I searched 11 crystals that contain hafnium for a density of states near the Fermi level of 0.465 states/eV per atom, allowing 0.020 states/eV per atom either way, calculating one candidate at a time with revPBE in VASP. I already had the mean atomic mass of each candidate. The list follows.

| candidate | structure | mean atomic mass (u) |
|---|---|---|
| ZrHf3N4 | Pm-3m | 85 |
| HfAl2W3C2 | P3m1 | 101 |
| Hf3TiN4 | Pm-3m | 80 |
| HfAgS2 | R3m | 88 |
| HfMoC | P3m1 | 95 |
| HfSi | Cmmm | 103 |
| YZrHf2 | Pmm2 | 134 |
| HfRuP | P-62m | 104 |
| HfAlWC | P-6m2 | 100 |
| Hf2TaWN2 | P4mm | 125 |
| Hf2TiMo | Heusler | 125 |

I chose candidates using a trend from earlier results for crystals that contain hafnium. Within this group, a higher mean atomic mass is mostly accompanied by a higher density of states near the Fermi level. The search began with Hf2TaWN2, which gave a density of states near the Fermi level of 0.843 states/eV per atom. Since the result was too high, the next candidate needed a lower mean atomic mass. I chose HfSi, with 103 u, and got 0.477 states/eV per atom. With this result within the tolerance, the search is over after two runs, and this is the crystal I was after.